Among 10 crystals of four elements, we look for one with an effective electron mass of 0.10 mₑ, within 0.01 mₑ, calculating each candidate separately with revPBE+D3(BJ) in GPAW. Before these calculations, all structures were relaxed with PBE. The band gap of each candidate is known from earlier calculations and is listed below.

| candidate | structure | band gap (eV) |
|---|---|---|
| CsLi6BiO6 | R-3m | 1.588 |
| Si2GeSnO8 | Pm | 2.057 |
| Mg2ZnCdO4 | Pm | 1.292 |
| KLi6BiO6 | R-3m | 1.632 |
| RbLi6BiO6 | R-3m | 1.608 |
| NaLi6BiO6 | R-3m | 1.510 |
| Li6AgBiO6 | R-3m | 0.681 |
| CaCdAsBr | Pmm2 | 1.183 |
| CsKSn2I6 | P4/mmm | 0.516 |
| LuAlGa2S6 | R3 | 1.159 |

The choice here is guided by earlier results for crystals of four elements: a larger band gap mostly comes with a larger effective electron mass.

First in line is CaCdAsBr, with a calculated value of 0.26 mₑ. To bring the value down, the search moves to a smaller band gap. With 0.681 eV, Li6AgBiO6 is chosen, and it gives 0.33 mₑ. Contrary to the rule of thumb, Li6AgBiO6 took the value further from the target. The band gap is clearly not all that counts, and the search continues. Since the value is too high, we turn to CsKSn2I6, with a smaller band gap of 0.516 eV. The result is 0.10 mₑ. This is the crystal that was sought, and no further candidates need to be checked.